**Selection of a crystal with a chosen mean nearest-neighbour distance from crystals that contain phosphorus**

Candidates from a set of 12 crystals that contain phosphorus are calculated in turn, with PBE in CP2K 2026.2, until one has a mean nearest-neighbour distance within 0.02 Å of 2.01 Å.

Listed below is the mean atomic mass, already available, for each candidate.

```
candidate         mean atomic mass (u)
AlInSbP (Pmm2)                   73.63
YCu2PS2 (I4/mmm)                 51.85
CaRu2P2 (I4/mmm)                 60.83
Ga3AsP2 (C222)                   57.67
B4AsPN2 (P1)                     22.14
TaP2 (C2/m)                      80.97
AlGaInP3 (Cm)                    50.74
V2PNO (P2/m)                     32.57
Ga3InP4 (P-43m)                  55.99
Rb6SbPTe8 (Amm2)                105.40
Ga2BP3 (Cc)                      40.53
WP (NiAs type)                  107.41
```

Previous results for crystals that contain phosphorus relate the two properties. Those with a higher mean atomic mass mostly have a larger mean nearest-neighbour distance, and this directs the choice.

For the first candidate, Ga3AsP2, the calculated mean nearest-neighbour distance is 2.41 Å. A value above the target calls for a lower mean atomic mass. The choice is B4AsPN2, whose mean atomic mass is 22.14 u, and its result is 1.63 Å. The last two results, taken on a straight line, point to a mean atomic mass near 39.45 u. The next candidate is therefore Ga2BP3, at 40.53 u, which gives 2.12 Å. By a linear estimate from the last two results, the target corresponds to a mean atomic mass near 36.40 u. V2PNO, with 32.57 u, is the closest remaining candidate and gives 2.05 Å. The search yields no result. By the rule of the search and the values obtained so far, the required mean atomic mass is between 22.14 u and 32.57 u. The candidates not yet tried all fall outside this range. The closest value, 2.05 Å, belongs to V2PNO.